I wanted to find out which of 9 crystals of space group Cm had a bulk modulus of 53.7 GPa, within 6.0 GPa. The candidates were calculated one at a time with SevenNet-l3i5 in SevenNet 0.13.0. Before the search, the mean nearest-neighbour distance of each candidate was collected from earlier calculations:

| candidate | mean nearest-neighbour distance (Å) |
|---|---|
| AlGa2InSbAs3 | 2.53 |
| Sc2AlGaN4 | 2.12 |
| In4Si2GeSnO14 | 1.81 |
| AlGa5N6 | 1.95 |
| Bi5SbAs6 | 2.72 |
| Cd2Cu2SeS3 | 2.37 |
| BiSb5As6 | 2.68 |
| Zn3AlGa2In3O12 | 1.99 |
| ZnCd4HgTe3Se3 | 2.70 |

Earlier results showed a trend for crystals of space group Cm: those with a larger mean nearest-neighbour distance mostly had a lower bulk modulus. This guided which candidate was tried. The first calculation was for AlGa5N6, and the result was 176.1 GPa. To bring the value down, a candidate with a larger mean nearest-neighbour distance was needed. The choice was BiSb5As6, at 2.68 Å, and its result was 26.9 GPa. The last two results, joined by a straight line, pointed to a mean nearest-neighbour distance of about 2.55 Å. The next candidate was therefore AlGa2InSbAs3, with 2.53 Å, and it gave 52.7 GPa. This matched the target of 53.7 GPa, and the search was stopped.